## Searching among crystals that contain silver for a target mean nearest-neighbour distance

Among 8 crystals that contain silver, one is sought with a mean nearest-neighbour distance of 2.126 Å, within 0.020 Å. Since each mean nearest-neighbour distance must be calculated with PBEsol in VASP, the candidates are taken one by one.

Each candidate's mean atomic mass is available beforehand and is shown in the table.

| candidate | structure | mean atomic mass (u) |
|---|---|---|
| CoCu5AgPt | Pmm2 | 85 |
| K4AgAuSbP | Cm | 77 |
| TiAg2Au | P4/mmm | 115 |
| MgAgAs | half-Heusler | 69 |
| Zr3Ag3Hg2 | Pmm2 | 125 |
| TiAlAgIr | F-43m | 94 |
| NaAgB2S4 | I422 | 35 |
| Ag3Cl2F | I4/mmm | 69 |

The choice is guided by earlier results for crystals that contain silver, which show that those with a higher mean atomic mass mostly have a larger mean nearest-neighbour distance. The first candidate is TiAlAgIr, and its mean nearest-neighbour distance comes out as 2.690 Å. Too high. We move to a lower mean atomic mass and take NaAgB2S4, whose mean atomic mass is 35 u. The result is 2.116 Å. Since this is within the tolerance, this crystal is the one that was looked for.